## Density of Fe (diamond) as a function of pressure

The task is to determine the pressure at which the density of Fe (diamond) reaches 6.66 g/cm³, within 0.02 g/cm³. This is addressed by calculations with PBEsol in the unnamed plane-wave code. Only the following settings can be evaluated: -2, -1, 0, 0.3, 0.7, 1.5, 3, 5, 7.5 and 10 GPa.

The search begins at -2 GPa, which gives 6.61 g/cm³. The value so far is too low. Since pressure raises the density, the next run uses 1.5 GPa, which gives 6.74 g/cm³.

Using a linear estimate from the last two runs, the target lies at about -0.65 GPa. The nearest available setting, -1 GPa, gives 6.65 g/cm³. This is within the tolerance of the target, and the search ends.